Searching crystals of space group Pnnm for a wanted minimum optical phonon frequency

This section looks for a crystal among 9 crystals of space group Pnnm whose minimum optical phonon frequency is 151.7 cm⁻¹, give or take 4.0 cm⁻¹. Candidates are calculated one by one with PBEsol in Quantum ESPRESSO 7.5. Earlier calculations give the bulk modulus of each candidate, as listed below.

| candidate | bulk modulus (GPa) |
|---|---|
| OsP2 | 228.2 |
| OsS2 | 192.0 |
| FeSe2 | 139.4 |
| CdCl2 | 33.5 |
| FeTe2 | 112.0 |
| FeAs2 | 159.9 |
| MgCl2 | 36.9 |
| FeS2 | 173.9 |
| RuAs2 | 169.6 |

Looking at earlier results for crystals of space group Pnnm, a higher bulk modulus usually comes with a higher minimum optical phonon frequency. The search makes use of this.

We begin with FeS2, whose minimum optical phonon frequency comes out as 210.6 cm⁻¹. The last result is too high, which points to a crystal with a lower bulk modulus. For FeSe2, with 139.4 GPa, we get 150.4 cm⁻¹. That does it. The calculation for FeSe2 gives 150.4 cm⁻¹, which meets the target after two runs.